The search concerns 11 crystals that contain cobalt, and the goal is a mean nearest-neighbour distance of 2.348 Å, within 0.020 Å. With PET-OMat-S in UPET, the candidates are calculated one at a time. The following table gives the mean atomic mass, known already, for all candidates.

| candidate | structure | mean atomic mass (u) |
|---|---|---|
| CoCuAu | P3m1 | 106.48 |
| CoPtSi2 | P4mm | 77.55 |
| Ti4Co3Ni | Im-3m | 53.37 |
| CoCu5 | R-3m | 62.78 |
| Co2SiO4 | spinel | 29.99 |
| CoPdSi4 | P4/mmm | 46.28 |
| Al4CoRh | R-3m | 44.96 |
| CoNi2TeO6 | R3 | 39.99 |
| ZrCoF6 | Fm-3m | 33.02 |
| In2Co | Fddd | 96.19 |
| Co3Ni | P-6m2 | 58.87 |

Within crystals that contain cobalt, earlier results show the mean nearest-neighbour distance mostly rising as the mean atomic mass does, so that a higher mean atomic mass points to a larger mean nearest-neighbour distance. This guides the selection. Calculated first, ZrCoF6 has a mean nearest-neighbour distance of 2.027 Å. Since the value falls short of the target, the search moves to CoCu5, whose mean atomic mass of 62.78 u is higher. Its result is 2.376 Å. The linear estimate from the last two results is a mean atomic mass of about 60.39 u. Closest to this among those left is Co3Ni at 58.87 u, giving 2.463 Å. Contrary to the rule of thumb, Co3Ni lies further from the target than the previous candidate. The mean atomic mass alone does not decide the outcome, and the search goes on. Since the value exceeds the target, the search moves to CoPdSi4, whose mean atomic mass of 46.28 u is lower. Its result is 2.354 Å. That matches the target of 2.348 Å within the tolerance, so this is the crystal that was looked for.